The task is to find, among 8 films with (11-20) faces, a crystal whose ionisation energy is 5.824 eV to within 0.090 eV. Each candidate is calculated separately using Quantum ESPRESSO 7.5 with HSE06. Before these calculations, the structures had been relaxed with r2SCAN. The table below gives the band gap of each candidate, as known from earlier calculations.

```
candidate       crystal structure   film  band gap (eV)
AlBN2(11-20)                 P3m1  8.6 Å            3.9
Al2O3(11-20)                  R3m  7.5 Å            4.9
Al2PN(11-20)                 P3m1  6.9 Å            2.4
B2PN(11-20)                   R3m  5.8 Å            2.1
TiSi3C4(11-20)               P3m1  7.8 Å            1.5
SrZrO2(11-20)                 R3m  5.5 Å            0.3
CaZn2P2(11-20)              P-3m1  8.0 Å            2.0
YH2Cl(11-20)               P6/mmm  3.8 Å            4.0
```

Earlier results for films with (11-20) faces indicate that the ionisation energy tends to be higher when the band gap is larger, so I chose candidates with this in mind. First I calculated YH2Cl(11-20), and the ionisation energy is 6.853 eV. Above target, so the next candidate is Al2PN(11-20), with a smaller band gap of 2.4 eV. It gives 5.760 eV. This is the crystal I was looking for, so the search ends after two runs.